Among 12 crystals that contain silver, one with a density within 0.200 g/cm³ of 5.138 g/cm³ is sought. Calculations with r2SCAN in the unnamed code are run for one candidate at a time.

The mean atomic mass is already known for every candidate and is listed below.

| candidate | structure | mean atomic mass (u) |
|---|---|---|
| Zn2InAgSe4 | Cm | 84 |
| InAgAu2Sb | P3m1 | 148 |
| Ca6Ag6SbAsP4 | P-6 | 67 |
| AgIrRuMo | P3m1 | 124 |
| AlAg | NiAs type | 67 |
| Cs3K2AgSb2 | R-3m | 104 |
| SrAgAs | P6_3/mmc | 90 |
| AgMo3 | P2/m | 99 |
| ZrAg | P4/nmm | 100 |
| NaSc2AgTe4 | P4/mmm | 91 |
| Ag3P | R-3m | 89 |
| SrAg2S2 | I4_1/amd | 73 |

Earlier results for crystals that contain silver show that those with a higher mean atomic mass mostly have a higher density. This guides the choice of candidates. A first calculation for NaSc2AgTe4 yields a density of 5.693 g/cm³. With the result too high, Ag3P follows, having a lower mean atomic mass of 89 u. It gives 5.496 g/cm³. Since the value is above the target, a candidate with a lower mean atomic mass is chosen: Zn2InAgSe4, at 84 u. Its result is 5.492 g/cm³. Too high. The search turns to SrAg2S2, whose mean atomic mass of 73 u is lower, and finds 5.110 g/cm³. This crystal is the one that was looked for, found after four runs.